Which of 9 films that contain selenium has a surface energy of 0.23 J/m², within 0.01 J/m²? The surface energy is calculated with PBEsol in GPAW 26.7.0, one candidate at a time. The following table lists the mean nearest-neighbour distance of the candidates. All values come from earlier calculations.

```
candidate        crystal structure    film  mean nearest-neighbour distance (Å)
AlCdAsSe(11-20)                R3m   4.1 Å                                2.436
MgSe(110)              zinc blende   6.3 Å                                2.519
SnPbSeS(11-20)                 R3m   6.3 Å                                2.638
GaAuTeSe(11-20)                R3m   4.3 Å                                2.486
Zn2SeS(010)                     Cm   5.8 Å                                2.307
MgZnSe2(110)                 I-42d   6.2 Å                                2.422
CdSe(11-20)               wurtzite   8.6 Å                                2.579
Pb2SeS(110)                 P4/mmm   6.0 Å                                2.708
PdSeS(001)                  P2_1/c  11.4 Å                                2.272
```

The choice follows a trend seen in earlier results for films that contain selenium. Those with a larger mean nearest-neighbour distance mostly have a lower surface energy. The search begins with PdSeS(001), which gives a surface energy of 0.70 J/m². This is too high. So a crystal with a larger mean nearest-neighbour distance is next: Pb2SeS(110), with a mean nearest-neighbour distance of 2.708 Å. It gives 0.18 J/m². A linear estimate from the last two results points to a mean nearest-neighbour distance near 2.666 Å. The closest remaining candidate is SnPbSeS(11-20) (2.638 Å). Its result is 0.46 J/m². No crystal was found. The window for the mean nearest-neighbour distance was 2.638 Å to 2.708 Å. This window follows from the data and from the rule behind the search. None of the untried candidates falls inside it. The closest result was 0.18 J/m², for Pb2SeS(110).